**Searching crystals of space group Pmn2_1 that contain oxygen for a target band gap**

Our task is to find, among 10 crystals of space group Pmn2_1 that contain oxygen, a crystal with a band gap of 0.99 eV, within 0.10 eV. Each candidate is calculated in turn with SCAN, using VASP. The geometries entering these calculations come from a prior relaxation with PBEsol.

For each candidate the mean atomic mass is already known, as the following table shows.

| candidate | mean atomic mass (u) |
|---|---|
| WSnO5 | 55 |
| Li3AsO4 | 20 |
| MgCdW2O6 | 60 |
| MgZnO2 | 30 |
| MgCdSn2O6 | 47 |
| MoSnO5 | 42 |
| HfSiO4 | 45 |
| TaSO | 76 |
| RbNaLi2O2 | 26 |
| NbSO | 47 |

Among crystals of space group Pmn2_1 that contain oxygen, a higher mean atomic mass has mostly gone together with a smaller band gap in earlier results. We use this trend to decide which candidate to try next. Beginning with Li3AsO4, we find a band gap of 4.73 eV. This is too high, so a crystal with a higher mean atomic mass is chosen next: MgCdW2O6, with a mean atomic mass of 60 u. It gives 0.00 eV. A linear estimate from the last two results places the target near a mean atomic mass of 52 u. Among those left, WSnO5 comes closest with 55 u, and the calculation gives 0.98 eV. With this result inside the tolerance, we have found the crystal we were looking for.